So, for TiW2MoSe8 (Pmm2), we're looking for the pressure where the lattice parameter b comes out at 12.85 Å, within 0.01 Å. Each run is a rev-vdW-DF2 calculation in CP2K. Before guessing, remember that the setting can only be 0, 0.5, 1 and 1.5 GPa, because those are the runs we are able to do.

First we try 0 GPa, which gives 13.06 Å. So far the result is too high. We know that pressure usually shortens the lattice parameters. That points us to 1 GPa, which comes out at 12.85 Å. That is within the tolerance, so we stop.